A crystal of specified density from crystals of space group P4/nmm

Among 8 crystals of space group P4/nmm, one with a density of 4.6 g/cm³, within 0.2 g/cm³, is sought. Candidates are calculated one at a time with PBEsol in SIESTA. The mean atomic mass of each candidate is already known:

```
candidate  mean atomic mass (u)
NbSiC                     44.33
NbPO5                     29.12
CuAg                      85.71
SnPbSe2                  120.96
LaCoPS                    65.22
KLiTe                     57.88
KLiS                      26.03
KLiSe                     41.67
```

The choice is guided by earlier results for crystals of space group P4/nmm: where the mean atomic mass is higher, the density is mostly higher as well.

For CuAg, the first candidate, the density is 10.1 g/cm³.

Since the value is too high, the search moves to a lower mean atomic mass: KLiS (26.03 u), giving 2.0 g/cm³.

The last two results, joined by a straight line, reach the target at a mean atomic mass of about 45.19 u. Of the remaining crystals, NbSiC with 44.33 u is closest. It gives 6.2 g/cm³.

A linear estimate from the last two results places the target near a mean atomic mass of 37.36 u. The closest remaining candidate is KLiSe, at 41.67 u, giving 2.9 g/cm³.

Search ended without a match after four runs. From the results and the search rule, the wanted crystal should have a mean atomic mass between 41.67 u and 44.33 u, but no untried candidate falls in that range. Closest result: NbSiC, at 6.2 g/cm³.